Finding the strain along [010] under uniaxial stress that gives NbPSe (Immm) a target density

The question here is at which strain along [010] under uniaxial stress the density of NbPSe (Immm) reaches 6.451 g/cm³, within 0.007 g/cm³, and we answer it with PET-MAD-S 1.6 calculations in UPET 0.3.1. Only the settings 0, +1, +2 and +3 % are available for runs, so the search is limited to these.

A first run at 0 % comes out at 6.469 g/cm³. Our current value is too high. Physics points the way here: stretching a crystal usually lowers its density. Following that, we moved to +1 % and obtained 6.435 g/cm³. The search ends without a setting that meets the tolerance. The target of 6.451 g/cm³ lies between the results for the neighbouring settings 0 % and +1 %, but neither comes close enough. The nearer of the two is +1 %, with 6.435 g/cm³, and a straight line between the two results reaches the target at about +0.5 %.